Screening films with (001) faces for a given electron affinity

The aim is to find which of 8 films with (001) faces has an electron affinity of 1.1 eV, within 0.2 eV. The electron affinity is calculated with PBE in VASP, one candidate at a time. Before these calculations, the structures had been relaxed with LDA. Earlier calculations give the band gap of each candidate, as listed in the following table.

| candidate | crystal structure | film | band gap (eV) |
|---|---|---|---|
| NaF(001) | rock salt | 9.0 Å | 5.8 |
| Sc2AlN3(001) | Cmcm | 8.7 Å | 0.6 |
| AlGaO3(001) | C2/m | 11.0 Å | 1.7 |
| SiO2(001) | P4_12_12 | 6.9 Å | 3.7 |
| Ti3S2O4(001) | – | 9 Å, S at the surface | 0.5 |
| TaNO(001) | P2_1/c | 7.6 Å | 1.9 |
| TiO2(001) | – | 9 Å, O at the surface | 2.5 |
| LiF(001) | rock salt | 13.7 Å | 6.9 |

For films with (001) faces, earlier results show a general trend: where the band gap is larger, the electron affinity is mostly smaller. This trend guides the choice.

The calculation for TiO2(001), the first candidate, gives 3.8 eV. Since the result is above the target, a crystal with a larger band gap is chosen next. This is LiF(001), whose band gap is 6.9 eV, and its result is 0.8 eV. Drawing a straight line through the two most recent results points to a band gap near 6.5 eV. Among the crystals left, NaF(001), at 5.8 eV, is nearest, and its result is 1.0 eV. The target is reached with NaF(001), at 1.0 eV. In total, three runs were needed.